Si (P6_3/mmc): transverse speed of sound controlled by share of Si replaced by C

We look for the share of Si replaced by C that brings the transverse speed of sound of Si (P6_3/mmc) to 5.462 km/s, within 0.200 km/s, using r2SCAN calculations in VASP 6.6.1. Runs are possible only at the following settings: 0, 25, 50, 75 and 100 %.

At 25 % the first run gives 5.959 km/s.

This is too high, and one run does not show which way to go. A second run at 50 % gives 7.924 km/s.

That step went the wrong way. At 0 %, on the other side, the result is 5.434 km/s.

The result is close enough to 5.462 km/s, and the search is complete after three runs.

Exactly 5.462 km/s would lie at about 1.3 %, by interpolation between runs.